Target for this search: a band gap of 0.93 eV, within 0.10 eV, among 13 crystals that contain aluminium. The candidates are calculated one by one with PBE+D3(BJ) in CP2K. Structural relaxation was carried out separately, with r2SCAN, before the present calculations. The following table gives the known mean atomic mass of each candidate.

| candidate | structure | mean atomic mass (u) |
|---|---|---|
| AlGaInAsP2 | Cm | 58.1 |
| AlGaInSb3 | Cm | 96.1 |
| Al4Cu15 | P4/mmm | 55.8 |
| AlIn5As5N | Pm | 82.5 |
| AlGa2AsP2 | P3m1 | 50.5 |
| Al3Ga2InAs2P4 | Cm | 50.7 |
| Sr3AlAs3 | Cmce | 73.5 |
| AlSbAsP | P3m1 | 63.7 |
| La2Al4Cu3Ag3 | Amm2 | 75.0 |
| Cs2NaAlF6 | Fm-3m | 43.0 |
| AlInAsP | P3m1 | 61.9 |
| AlGa2N3 | Imm2 | 34.7 |
| AlBiAsP | P3m1 | 85.5 |

The choice is guided by a trend seen in earlier results for crystals that contain aluminium: where the mean atomic mass is higher, the band gap is mostly smaller.

Starting with AlIn5As5N, the result was 0.00 eV.

As the value is too low, the search moved to a lower mean atomic mass, choosing Sr3AlAs3 (73.5 u). The calculation gave 0.96 eV.

The result matches the target of 0.93 eV, so this is the crystal that was looked for. The search took two runs.